**Biaxial strain in the (0001) plane required for a target mean nearest-neighbour distance in Ir3RuO8 (R-3)**

For Ir3RuO8 (R-3), runs with AM05 in VASP 6.6.1 were used to locate the biaxial strain in the (0001) plane that gives a mean nearest-neighbour distance of 1.958 Å ± 0.002 Å. The search is restricted to the computed settings, namely -2.4, -1.6, -0.8 and 0 %.

At 0 %, the initial calculation yields 1.980 Å. As stretching a crystal usually moves its atoms apart, and the value obtained so far was too high, the search continued with -0.8 %. The result was 1.969 Å. On a straight line through the last two results, the target lies at approximately -1.60 %. At -1.6 %, the closest available setting, the value is 1.958 Å. This value lies within the tolerance of the target, and the search stops after three runs.